# Searching crystals of space group C2/m for a given shear modulus

Which of these 10 crystals of space group C2/m has a shear modulus of 33 GPa, within 5 GPa? We find out by calculating shear modulus for one candidate after another with PET-OMAD-S in UPET. Earlier calculations give us the formation energy for each candidate, listed here:

```
candidate,formation energy (eV/atom)
Ti4V3N7,-1.63
YSc5N6,-2.03
Na3YIn2S6,-1.22
TaV4,0.04
Ge3SnTe4,-0.14
ZrPtSn2S8,-0.67
Zr2Ti2SiGe,-0.74
AgAu6,-0.02
Hf4ZnGa6Ag,-0.39
SiGe4SnN8,-0.22
```

Earlier results for crystals of space group C2/m show that those with a higher formation energy mostly have a lower shear modulus. We can use that to guide the choice.

We begin with AgAu6 and get a shear modulus of 24 GPa. This is too low. A crystal with a lower formation energy is next. This is Ge3SnTe4, with a formation energy of -0.14 eV/atom. It gives 30 GPa. So this is the crystal we were looking for.